We want to find the share of N replaced by C at which ZrN (rock salt) has a density of 7.20 g/cm³, within 0.03 g/cm³. The runs are done with PBE, using VASP. It is worth stating the constraint explicitly: the only settings available for runs are 0, 12.5, 50, 87.5 and 100 %.

A first run at 50 % yields 6.87 g/cm³. The result lies below the target, and one run alone does not tell us the direction. At 0 % we get 7.20 g/cm³. This meets the target: at 0 % the value is 7.20 g/cm³, after two runs in all.